To find which of 13 crystals that contain hafnium has a density of 7.846 g/cm³ within 0.200 g/cm³, I calculated the density for one candidate at a time with r2SCAN in VASP. The table below gives the known mean atomic mass of each candidate.

```
candidate	structure	mean atomic mass (u)
MgHfO3	P4mm	50.2
HfNbAlC	P6_3mc	77.6
KScHf2O6	Pmm2	53.7
HfTi4N5	Immm	44.0
HfTi3N4	Pm-3m	47.3
HfTi3O8	Pm	37.5
Sr2HfTiO6	Pmm2	49.8
HfC2	P6/mmm	67.5
Hf3Nb5C8	Amm2	68.5
Zr3HfC2N2	Pmm2	63.0
Hf6CO	P312	137.4
HfSnO4	P4/mmm	60.2
Hf2SiGeO8	P2/c	48.8
```

A rule of thumb from earlier work on crystals that contain hafnium: where the mean atomic mass is higher, the density is mostly higher. This guides the choice here.

1. First up is Zr3HfC2N2, with a density of 8.416 g/cm³.
2. To bring the value down, the next candidate needs a lower mean atomic mass. That is HfSnO4, with 60.2 u, which gives 9.259 g/cm³.
3. The result for HfSnO4 moved away from the target. The mean atomic mass is a guide here, not the whole story. To bring the value down, the next candidate needs a lower mean atomic mass. That is HfTi3N4, with 47.3 u, which gives 7.750 g/cm³.

The answer is HfTi3N4, with 7.750 g/cm³, found after three runs.